# Determination of the biaxial strain in the (0001) plane that yields a prescribed volume per atom in NaTaN2 (R-3m)

The aim is a volume per atom of 12.027 Å³ for NaTaN2 (R-3m), with a tolerance of 0.040 Å³. The required biaxial strain in the (0001) plane is located by a series of PET-OMat-S+D3(BJ) calculations in UPET 0.3.1. The settings considered here are restricted to 0, +1.5, +3 and +4.5 %.

An initial run is made at 0 % and results in 11.762 Å³. It is known that stretching a crystal usually gives it more volume. With the current value too low, the calculation was therefore repeated at +3 %, which yielded 12.341 Å³. A linear estimate from the last two runs places the target near +1.4 %. The closest setting available is +1.5 %, and it yields 12.047 Å³. The result is therefore sufficiently close to the target of 12.027 Å³, and no further runs were needed.